Given 11 crystals with the cubic perovskite structure, we look for one whose lattice parameter a equals 4.01 Å within 0.07 Å, calculating candidates one by one with PBE in Quantum ESPRESSO.

Each candidate's mean atomic mass, known in advance, is given below.

| candidate | mean atomic mass (u) |
|---|---|
| LaFeS3 | 58.19 |
| CaHfO3 | 53.31 |
| CsCaBr3 | 82.54 |
| LaFeSe3 | 86.33 |
| LaFeO3 | 48.55 |
| KVF3 | 29.41 |
| KNbH3 | 27.01 |
| RbSnI3 | 116.98 |
| BaAgF3 | 60.44 |
| NaTaO3 | 50.39 |
| KVH3 | 18.61 |

For crystals with the cubic perovskite structure, earlier results indicate that the lattice parameter a is mostly larger where the mean atomic mass is higher. The choice of candidates follows this trend. A first calculation, for RbSnI3, yields a lattice parameter a of 6.28 Å. This result is too high. A crystal with a lower mean atomic mass is tried next. That is KVF3, with a mean atomic mass of 29.41 u. It gives 4.18 Å. The line through the two most recent results reaches the target near a mean atomic mass of 22.32 u. We take KVH3 (18.61 u) and obtain 3.89 Å. A straight line through the last two results puts the target at a mean atomic mass of about 23.08 u. Of the remaining candidates, KNbH3 comes nearest (27.01 u). It gives 3.98 Å. Since this agrees with the target 4.01 Å, the crystal sought has been found.